The objective was a band gap of 0.65 eV (tolerance 0.01 eV) for Bi2S3 (R-3m), adjusted through the biaxial strain in the (0001) plane. Runs were done in CP2K with optB88-vdW. The calculations could be set up at -1.5, -0.75, 0, +0.75 and +1.5 % and at no other settings.

The starting point was 0 %. The result was 0.53 eV. This was too low. With only one run, the direction was not yet known, so a second run was made at +1.5 %. It gave 0.42 eV. A straight line through the last two runs reached the target at about -1.64 %. The nearest available setting was -1.5 %, which gave 0.65 eV. This satisfied the target value, 0.65 eV, within the tolerance. The search was stopped after three runs.